**Choosing among crystals of two elements by band gap**

This example searches among 10 crystals of two elements. The goal is a band gap of 2.139 eV, within 0.300 eV. Each run calculates one candidate with TPSS in Quantum ESPRESSO. The crystal structures were relaxed beforehand with r2SCAN. The mean atomic mass of each candidate is already known. It is listed below.

```json
[
  {"candidate": "CaCl2", "structure": "Pnnm", "mean atomic mass (u)": 36.99},
  {"candidate": "TiMo7", "structure": "Cmmm", "mean atomic mass (u)": 89.94},
  {"candidate": "TaW", "structure": "Cmm2", "mean atomic mass (u)": 182.39},
  {"candidate": "CdF2", "structure": "fluorite", "mean atomic mass (u)": 50.14},
  {"candidate": "AlF3", "structure": "ReO3 type", "mean atomic mass (u)": 20.99},
  {"candidate": "Ag2S", "structure": "Cmcm", "mean atomic mass (u)": 82.60},
  {"candidate": "WO3", "structure": "ReO3 type", "mean atomic mass (u)": 57.96},
  {"candidate": "BeF2", "structure": "P3_121", "mean atomic mass (u)": 15.67},
  {"candidate": "VB2", "structure": "P6/mmm", "mean atomic mass (u)": 24.19},
  {"candidate": "PdO", "structure": "zinc blende", "mean atomic mass (u)": 61.21}
]
```

What do earlier results tell us? For crystals of two elements, the band gap is mostly smaller when the mean atomic mass is higher. We pick candidates with this in mind.

Start with CaCl2. Its band gap is 5.841 eV.

The value is above the target. The next candidate should have a higher mean atomic mass. We take TiMo7, whose mean atomic mass is 89.94 u. The result is 0.000 eV.

By a linear estimate, the target needs a mean atomic mass of about 70.55 u. The nearest crystal left is PdO, with 61.21 u. Its value is 0.000 eV.

The value is below the target. The next candidate should have a lower mean atomic mass. We take CdF2, whose mean atomic mass is 50.14 u. The result is 3.465 eV.

The last two results define a straight line. On it, the target falls at a mean atomic mass of about 54.38 u. WO3 comes closest, with 57.96 u, and gives 0.710 eV.

The results so far and the search rule place the wanted mean atomic mass between 50.14 u and 57.96 u. None of the untried candidates has a mean atomic mass in that range. The closest result was that of CdF2, at 3.465 eV. The search ends here after five runs.